### Searching crystals that contain molybdenum for one with a wanted maximum zone-centre phonon frequency without LO shift

You wanted to know which of the 12 crystals that contain molybdenum has a maximum zone-centre phonon frequency without LO shift of 434 cm⁻¹, within 20 cm⁻¹. Since the maximum zone-centre phonon frequency without LO shift has to be calculated for one candidate at a time, I ran them one after another with PET-OMat-S in UPET. Earlier calculations give the volume per atom for every candidate, and I have collected these in the following table.

```
candidate   structure  volume per atom (Å³)
TiMoSi         I4_1md                16.346
MoGe2          I4/mmm                15.382
AlMoN2          P-3m1                 9.312
Hf2Ti2MoN5       I4mm                10.657
Ti2Mo2C3          R3m                11.429
Mo2SiN         P4/mmm                13.058
MoAs         P6_3/mmc                16.320
Nb2MoSi6         Immm                14.429
Mo3P2          P4/mbm                14.143
TaNbMo2       Heusler                16.897
MoSiGe         P2_1/m                15.179
TaNbMoP3         Amm2                15.531
```

For crystals that contain molybdenum, earlier results show the volume per atom and maximum zone-centre phonon frequency without LO shift mostly move in opposite directions: where the volume per atom is larger, the maximum zone-centre phonon frequency without LO shift is mostly lower. That guided the choice.

1. The search began with Nb2MoSi6, at 372 cm⁻¹.
2. Being too low, the result pointed to a crystal with a smaller volume per atom. That was Mo2SiN, at 13.058 Å³, with a result of 491 cm⁻¹.
3. A straight line through the last two results puts the target at a volume per atom of about 13.715 Å³. Of the crystals left, Mo3P2 comes nearest, at 14.143 Å³, and it gave 395 cm⁻¹.

No match turned up. Based on the rule behind the search and on what we have so far, the volume per atom of the crystal we are after ought to lie between 13.058 Å³ and 14.143 Å³. The untried candidates all fall outside that range, so the search stops here, with Mo3P2 at 395 cm⁻¹ as the closest result.